## Finding a crystal with a chosen electron affinity among single layers that contain sulfur

We search 8 single layers that contain sulfur for an electron affinity of 4.26 eV. The tolerance is 0.06 eV. Candidates are calculated one at a time with rSCAN in VASP 6.6.1. The atomic positions and cells had already been relaxed with PBE+D3(BJ).

The band gap of every candidate is known from earlier calculations. Here they are.

| candidate | band gap (eV) |
|---|---|
| Zr2Hf3S10 | 1.4 |
| SnS2 | 1.9 |
| ZrS2 | 1.4 |
| GaInSeS | 1.8 |
| Sn2Se3S | 1.0 |
| WS2 | 2.0 |
| ZrSnS4 | 0.6 |
| GaS | 2.9 |

The trend holds within single layers that contain sulfur. Earlier results link a larger band gap to a smaller electron affinity in most cases. So the band gap guides the choice.

1. Starting with SnS2, we obtain 5.26 eV.
2. We are above the target. We pick a crystal with a larger band gap. That is GaS, with 2.9 eV, and it gives 3.76 eV.
3. We are below the target. We pick a crystal with a smaller band gap. That is WS2, with 2.0 eV, and it gives 3.91 eV.

The search ends here without a match. From the results so far and the rule that guided the search, the wanted crystal should have a band gap between 1.9 eV and 2.0 eV. None of the untried candidates has a band gap in that range. The closest result was that of WS2, at 3.91 eV.